Here I try to find, out of 13 crystals that contain aluminium, one whose effective hole mass is 0.242 mₑ within 0.040 mₑ. Each candidate is calculated separately with PBEsol in VASP 6.6.1.

For each candidate, the minimum direct gap is available from earlier calculations:

| candidate | minimum direct gap (eV) |
|---|---|
| Al3Ga2As4N (I-4m2) | 0.4 |
| YAl7N8 (P3m1) | 2.6 |
| Al2InSb3 (Cm) | 0.6 |
| YAl2GaN4 (P3m1) | 2.3 |
| GaAlSb2 (Pm) | 0.4 |
| Al3GaS6 (R3) | 2.1 |
| AlGaB2As4 (P-42m) | 0.6 |
| LaSc2AlO6 (P-3m1) | 3.1 |
| AlIn3SbP3 (R3m) | 0.3 |
| InAlN2 (P-3m1) | 1.5 |
| Al4In2As5P (Cm) | 1.2 |
| Al5GaN6 (Amm2) | 2.8 |
| AlInB2P4 (Amm2) | 0.3 |

In earlier results for crystals that contain aluminium, the effective hole mass mostly rises with the minimum direct gap, so a larger minimum direct gap points to a larger effective hole mass. I picked candidates on that basis.

For AlGaB2As4, the first candidate, I get 0.198 mₑ.

To bring the value up, I pick Al4In2As5P, with a larger minimum direct gap (1.2 eV), and get 0.220 mₑ.

It matches the target of 0.242 mₑ, so the search ends with this crystal.